We search 10 crystals of four elements for an effective electron mass of 1.86 mₑ, within 0.02 mₑ, calculating one candidate at a time with PBEsol in Quantum ESPRESSO.

Known from earlier work, the band gap of each candidate is shown below.

```
candidate,structure,band gap (eV)
Mg2GaAgSe4,I-42m,1.328
GaInAg2O4,P-3m1,0.386
ZnCd3Se2S2,R3m,0.504
ScGa2Cu3O6,C2/m,1.468
MgZn3Hg2S6,Cm,0.863
LiLaNb2O7,I-4m2,1.592
ZnGa6SiN8,P-42m,1.695
LaScPbO4,I4mm,2.053
HfSiCO6,P1,4.741
YZnSiN3,Cc,2.166
```

Within crystals of four elements, earlier results link a larger band gap to a larger effective electron mass in most cases. This points the search to the next candidate. We begin with ScGa2Cu3O6. Its effective electron mass comes out as 0.59 mₑ. To raise the result, we choose HfSiCO6, whose band gap of 4.741 eV is larger. The calculation gives 1.86 mₑ. With a value this close to the target of 1.86 mₑ, this crystal is the answer, found after two runs.